Matching a target density within crystals of two elements

I search 16 crystals of two elements for a density of 9.1 g/cm³, within 0.2 g/cm³, calculating each candidate in turn with SCAN+rVV10 in VASP 6.6.1.

I start from the known mean atomic mass of the candidates, listed here.

| candidate | structure | mean atomic mass (u) |
|---|---|---|
| PbSe | CsCl type | 143.1 |
| CoGe2 | fluorite | 68.1 |
| MoB | I4_1/amd | 53.4 |
| CaF2 | fluorite | 26.0 |
| Ga6Mo | Fm-3m | 73.5 |
| NiO | CsCl type | 37.3 |
| AsS | C2/c | 53.5 |
| TiSe5 | Cmcm | 73.8 |
| MgTe | P4_2/mnm | 76.0 |
| Ta2S5 | Cmmm | 74.6 |
| Ga2S3 | I4_1md | 47.1 |
| PbTe | rock salt | 167.4 |
| BaPt | NiAs type | 166.2 |
| HfBe2 | P6/mmm | 65.5 |
| AlPt | P4/mmm | 111.0 |
| BN | P6_3/mmc | 12.4 |

In earlier results for crystals of two elements, the density was mostly higher when the mean atomic mass was higher. This guides the search.

First I calculate HfBe2 and get 8.5 g/cm³.

The result is below the target. Next is Ta2S5, with a higher mean atomic mass of 74.6 u, which gives 5.1 g/cm³.

With Ta2S5 the result went the wrong way, which shows that the mean atomic mass is not the only factor. I carry on. With the value below the target, we moved to PbSe, whose mean atomic mass of 143.1 u is higher, and found 9.1 g/cm³.

That matches the target of 9.1 g/cm³ within the tolerance, and I stop after three runs.